This section seeks the strain along [001] under uniaxial stress at which Al3InSb4 (Amm2) attains a band gap of 0.781 eV, to within 0.007 eV, using PBE as implemented in GPAW. Calculations are available only at -1, 0, +1 and +2 %, so the answer can be given only in terms of these settings.

The search begins at 0 %, where the calculation yields 0.734 eV. With the value too low and only one point available, it is unclear which way the setting should move, so a further run is made at -1 %, where the result is 0.779 eV. This falls within the tolerance around the target of 0.781 eV, so the search closes after two runs.